Our task is to find the biaxial strain in the (0001) plane that brings the mean nearest-neighbour distance of WTeSe (P3m1) to 2.6196 Å, within 0.0010 Å. Each trial is a calculation with rev-vdW-DF2, run in VASP 6.6.1. Not every setting can be computed. The runs are limited to -3.6, -2.4, -1.2 and 0 %.

We start at -3.6 %. The result is 2.6105 Å. Here the result is too low. Since stretching a crystal usually moves its atoms apart, we can tell where to look rather than guess. The next run uses -1.2 %, and it yields 2.6230 Å.

The last two runs define a straight line. It meets the target at about -1.9 %, so we take the nearest setting, -2.4 %. The result is 2.6165 Å. The search ends without a match. The results for -2.4 % and -1.2 % bracket 2.6196 Å, yet neither falls within the tolerance. We keep -2.4 % as the closest, at 2.6165 Å. A linear estimate places the target near -1.8 %.

Here are all the runs from this text, set out in order. The first row is the first run made.

| strain (%) | mean nearest-neighbour distance (Å) |
|---|---|
| -3.6 | 2.6105 |
| -1.2 | 2.6230 |
| -2.4 | 2.6165 |